# Crystals that contain indium: a search on band gap

Question: which of 11 crystals that contain indium has a band gap of 2.1 eV, within 0.1 eV? We calculate the band gap one candidate at a time, using PBE0@PBE in GPAW. We did not relax the structures again here. They had already been relaxed with PBE+D3(BJ).

Known values of mean atomic mass for the candidates:

```
candidate            mean atomic mass (u)
In4Se3S (P-6m2)                     91.03
Ga2In2Se3S (P3m1)                   79.76
InBiTeSe2 (R3m)                    121.87
GaInSe2 (P-3m1)                     85.62
GaIn3S4 (P3m1)                      67.80
Ga3InSe2S2 (P3m1)                   68.26
Al2GaIn3Se3S3 (Cm)                  66.77
Al2Ga9InSe12 (P31m)                 72.66
GaInSeS (Cm)                        73.89
GaInSe2 (P3m1)                      85.62
Ga2InSe2S (Cm)                      74.04
```

For crystals that contain indium, earlier results link mean atomic mass and band gap. As the mean atomic mass rises, the band gap usually falls. The choice follows that link. The first candidate is GaInSe2 (P-3m1). Its band gap comes out as 1.8 eV. The value falls short. GaInSeS has a lower mean atomic mass, namely 73.89 u. We calculate it and get 2.1 eV. This is the crystal the search was after. It took two runs to find it.